The task is to find a crystal among 11 crystals that contain calcium whose band gap is 3.04 eV. A deviation of 0.10 eV is allowed. We calculate one candidate after another with TPSS in VASP. Earlier calculations give the volume per atom of every candidate. These values are listed below.

```
candidate,structure,volume per atom (Å³)
BaCaTi2O6,Amm2,12.31
Ca3TeC,Pm-3m,25.46
Ca2TiPbO6,P4/mmm,13.51
CaPbTe2,P4/mmm,33.97
CaZn3O4,I-42m,13.31
Ca2GeO4,I4/mmm,12.01
BaCaZrTiO6,F-43m,13.34
Ca2ZrTiO6,Fm-3m,12.82
CaZrP2,R-3m,21.23
CaGa2,P6/mmm,22.69
CaGa2,cubic Laves,20.47
```

Earlier results for crystals that contain calcium show a trend. Those with a larger volume per atom mostly have a smaller band gap. We use this to choose the next candidate.

We begin with BaCaZrTiO6, which gives 2.49 eV.

The result is below the target. The next candidate should have a smaller volume per atom. We take Ca2GeO4, whose volume per atom is 12.01 Å³. It gives 3.07 eV.

The tolerance is met. We have found the crystal we were looking for.